This part records a search among 10 crystals that contain aluminium for a volume per atom of 8.601 Å³, within 0.500 Å³. Each candidate was calculated on its own with PET-OMAD-S in UPET.

I already had the mean atomic mass of each candidate. The list follows.

\begin{tabular}{lr}
\hline
candidate & mean atomic mass (u) \\
\hline
AlAs (rock salt) & 51 \\
Hf2AlGa (Cmmm) & 113 \\
Al2GaP3 (P3m1) & 36 \\
Al2O3 (Fdd2) & 20 \\
Nb4AlC3 (P6\_3/mmc) & 54 \\
AlCuS2 (P6\_3/mmc) & 39 \\
Al3GaSbAs2P (Pm) & 57 \\
Al4Sb3As (I-42m) & 69 \\
La2AlPtSn2 (Imm2) & 123 \\
AlIn2As3 (Imm2) & 80 \\
\hline
\end{tabular}

In my earlier results for crystals that contain aluminium, those with a higher mean atomic mass mostly also have a larger volume per atom. I used this to guide the choice, but only within crystals that contain aluminium.

For the first candidate, AlCuS2, I obtained 18.209 Å³.

To bring the value down, I turned to a crystal with a lower mean atomic mass. That was Al2O3, at 20 u, which gave 8.377 Å³.

Al2O3 gives 8.377 Å³, close enough to 8.601 Å³. In total I needed two runs.